Question: which of 9 crystals of four elements has a formation energy of -2.3336 eV/atom, within 0.0800 eV/atom? We calculate the formation energy one candidate at a time, using rMS-RPBEl in VASP.

For all candidates, the mean atomic mass is known in advance:

| candidate | structure | mean atomic mass (u) |
|---|---|---|
| Zr2HfTiS8 | C222 | 55.44 |
| Sr2ScRuO6 | Fm-3m | 41.73 |
| Ga3InBBi5 | R3m | 137.97 |
| Al2Ag2Se3S | C2 | 67.33 |
| SrCuAgGe2 | I-4m2 | 80.86 |
| Ba2HfTaO6 | Fm-3m | 73.01 |
| TaWMo2N4 | Amm2 | 76.59 |
| SrCuAuGe2 | I-4m2 | 98.68 |
| Zr3Al3Cu2Pd | P-62m | 65.35 |

In earlier results for crystals of four elements, candidates whose mean atomic mass is higher mostly have a formation energy that is higher. We rely on this when choosing.

The first candidate is Zr3Al3Cu2Pd. Its formation energy comes out as -0.6147 eV/atom. Above target. The next choice is Sr2ScRuO6, with a lower mean atomic mass of 41.73 u. Its result is -2.3359 eV/atom. This crystal matches the target within the tolerance. The search is done.